A screen of crystals that contain aluminium for a chosen volume per atom

The task is to find, among 15 crystals that contain aluminium, a crystal whose volume per atom is 11.4 Å³, within 0.6 Å³. Each candidate is calculated in turn with PBE as implemented in GPAW 26.7.0.

The table below lists the known mean atomic mass of every candidate.

```
candidate           mean atomic mass (u)
Sc2AlN3 (P-3m1)                    26.49
Al2NiRu (P4mm)                     53.43
LuAl6Cu6 (Immm)                    55.24
TiAl (P-3m1)                       37.42
AlCu (P4/mmm)                      45.26
TaAl (P4/mmm)                     103.97
Al4SbPN2 (P3m1)                    36.08
AlInSbAs (Pm)                      84.62
Al2BiP (R3m)                       73.48
Al3Cu3Pt2 (P-6m2)                  82.72
AlNO4 (P3_121)                     17.50
Al3In2BN6 (P3m1)                   33.79
Hf3TiAl2C2 (P-3m1)                 82.67
AlCoCuIr (F-43m)                   85.42
AlCo (Imma)                        42.96
```

Earlier results for crystals that contain aluminium show a tendency for the volume per atom to be larger when the mean atomic mass is higher. This is used to guide the selection.

For Al3Cu3Pt2, the first candidate, the volume per atom comes out as 15.2 Å³.

The value exceeds the target, so we turn to a lower mean atomic mass and calculate Al2BiP (73.48 u), which yields 26.5 Å³.

The calculation for Al2BiP does not follow the rule of thumb, since the result moves away from the target. Other factors besides the mean atomic mass matter, so we continue. Since the result is too high, the next candidate should have a lower mean atomic mass. We choose AlNO4, with 17.50 u, and obtain 10.3 Å³.

A straight line through the last two results puts the target at a mean atomic mass of about 21.30 u. Of the crystals left, Sc2AlN3 comes nearest, with 26.49 u, and gives 10.5 Å³.

This is too low, so a crystal with a higher mean atomic mass comes next: Al3In2BN6, whose mean atomic mass is 33.79 u. It gives 11.6 Å³.

This value agrees with the target of 11.4 Å³ within the tolerance, so this crystal is the one looked for.